Finding the share of Na replaced by Li that gives NaVO3 (C2/c) a chosen mean nearest-neighbour distance

At which share of Na replaced by Li does the mean nearest-neighbour distance of NaVO3 (C2/c) come to 1.781 Å, within 0.004 Å? This is answered with PBEsol in VASP 6.6.1. The calculations cover only the settings 0, 25, 50, 75 and 100 %.

A first run is made at 75 %. The result is 1.762 Å.

The result is too low, but one run cannot show which way to move. A second run at 100 % gives 1.743 Å.

By a linear estimate from the last two runs, the target lies at about 50 %. The next run is at 50 %, the closest setting. It gives 1.781 Å.

The result is close enough to the target. The search took three runs.